Which of the crystals of space group I-4 has the wanted effective electron mass?

Here the question was which of 9 crystals of space group I-4 reaches an effective electron mass of 0.12 mₑ, to within 0.03 mₑ. The candidates were done one after another with LDA in SIESTA 5.4.2. From earlier calculations, the band gap of each candidate is already known:

| candidate | band gap (eV) |
|---|---|
| LiGeBS4 | 2.3 |
| Cd5Te4Se | 0.6 |
| LiAl2AgTe4 | 2.0 |
| ZnAlCdAgS4 | 1.7 |
| LiGeBSe4 | 1.6 |
| BaCdW2O8 | 2.7 |
| LiAl2AgSe4 | 2.2 |
| Na2SbPN4 | 2.5 |
| ZrHfSn2O8 | 3.0 |

A helpful pattern from earlier work on crystals of space group I-4 is that those with a larger band gap mostly have a larger effective electron mass. We can use that to decide which candidate to try.

The first candidate is BaCdW2O8, and its effective electron mass comes out at 0.80 mₑ. The value is too high. Going to a smaller band gap leads to Cd5Te4Se at 0.6 eV, which gives 0.05 mₑ. The value is too low. Going to a larger band gap leads to LiGeBSe4 at 1.6 eV, which gives 0.55 mₑ. So the search ends here with no hit. It is worth seeing how that conclusion is reached. The results and the guiding rule together say the wanted crystal should have a band gap between 0.6 eV and 1.6 eV, and when I checked the candidates we had not run yet, none of them fell between those values. The closest result was Cd5Te4Se's, at 0.05 mₑ.